Among 11 crystals that contain germanium, which one reaches a Debye temperature of 279 K, within 9 K? Candidates are calculated one by one with PBEsol in the unnamed plane-wave code.

Based on earlier calculations, the candidates have the following volume per atom:

| candidate | structure | volume per atom (Å³) |
|---|---|---|
| Si9Ge5 | R3m | 20.925 |
| Zr3Ge3N8 | R-3m | 11.800 |
| SiGeSn2O8 | I-4m2 | 11.094 |
| TiTaGe | P-62m | 15.957 |
| Al4GeSb2Te | I-42m | 27.880 |
| Ge4Te2SeS | P2/m | 22.882 |
| Ni2Ir2SiGe | P4mm | 12.598 |
| Pd2Ru3Si3Ge2 | Cmmm | 13.378 |
| Ge2SnTe2Se | Cm | 26.246 |
| Th2SiGeO8 | I-4m2 | 13.806 |
| Ge11Pb | P3m1 | 24.141 |

Earlier results for crystals that contain germanium show that those with a larger volume per atom mostly have a lower Debye temperature, which helps guide the choice.

I began with Ge4Te2SeS and got a Debye temperature of 324 K. With the last result too high, Ge2SnTe2Se follows (volume per atom 26.246 Å³, which is larger), and it gives 230 K. The last two results, joined by a straight line, reach the target at a volume per atom of about 24.492 Å³. So next is Ge11Pb, with 24.141 Å³, giving 283 K. This crystal matches 279 K within tolerance, which ends the search.